Finding a suitable effective hole mass among crystals that contain cadmium

The task was to find which of 11 crystals that contain cadmium had an effective hole mass of 2.003 mₑ, within 0.030 mₑ. The effective hole mass was calculated with WC in GPAW 26.7.0 for one candidate at a time. All crystals had first been relaxed with PBEsol, and these structures were then used for the calculations.

The following table gives the minimum direct gap of the candidates, which had been calculated earlier.

```
candidate	structure	minimum direct gap (eV)
BeCd2Te2Se	I-4m2	0.9
Cd2SeS	R3m	0.6
Be2CdN2	P-3m1	1.6
Cd6SeS5	P3m1	0.6
Mg3Cd3SeS5	P3m1	1.6
Cd4HgS5	Imm2	0.6
ZnGa4CdO8	F-43m	2.0
Zn3CdSeS3	Pm	1.5
Cd3Cu2P10	R3m	1.0
MgCd3Sn4O8	P3m1	1.0
Cd5Te4Se	I-4	0.6
```

Earlier results showed a trend for crystals that contain cadmium: those with a larger minimum direct gap mostly had a larger effective hole mass. This guided which candidate was tried.

The search began with Be2CdN2. Its effective hole mass came out as 0.656 mₑ. To bring the value up, a candidate with a larger minimum direct gap was needed. The choice was ZnGa4CdO8, at 2.0 eV, and its result was 2.005 mₑ. This was the crystal that was being looked for, so the search ended.